At which strain along [001] under uniaxial stress does the volume per atom of HfSiO4 (I4_1/amd) reach 10.960 Å³, within 0.004 Å³? Calculations with MACE-MPA-0 in MACE 0.3.16 are used to answer this question. Within this study, a crystal can be computed at -1, -0.5, 0, +0.5 and +1 % only.

The search begins at 0 %, where the result is 11.003 Å³.

It is well established that stretching a crystal usually gives it more volume. As the current result was too high, the setting −0.5 % was the sensible next choice, and it returned 10.982 Å³.

A linear estimate from the two most recent results points to roughly −1.02 %. The closest setting that can be used is −1 %, and it yields 10.960 Å³.

The value is acceptably close to 10.960 Å³, and no further runs are required.